Which of 10 crystals of space group P3m1 has a density of 4.6 g/cm³, within 0.3 g/cm³? We calculate the density with PBEsol in VASP 6.6.1, one candidate at a time. The table below lists the mean atomic mass of each candidate, which is already known.

| candidate | mean atomic mass (u) |
|---|---|
| Al2Co2Cu | 47.1 |
| Cu3AgPt2 | 114.8 |
| YGa3N4 | 44.3 |
| ZnBeHgS3 | 61.9 |
| HfNb5Ge3C3 | 74.7 |
| TiNbMoN3 | 46.5 |
| In2NiCu2Au | 102.1 |
| Al5Ga3N8 | 28.5 |
| MoGeSnC | 74.8 |
| GaInSbP3 | 66.5 |

For crystals of space group P3m1, a higher mean atomic mass mostly goes with a higher density, according to earlier results. This helps us decide which candidate to try. Our first run is for HfNb5Ge3C3, which gives 7.3 g/cm³. We need a lower result, which points to a lower mean atomic mass. Al2Co2Cu, with 47.1 u, gives 6.1 g/cm³. The result is above the target. We therefore pick a crystal with a lower mean atomic mass, YGa3N4 (44.3 u), and get 5.7 g/cm³. The value is too high, so we choose Al5Ga3N8, which has a lower mean atomic mass of 28.5 u. The calculation gives 4.4 g/cm³. This lies within the tolerance of the target, so we have found our crystal.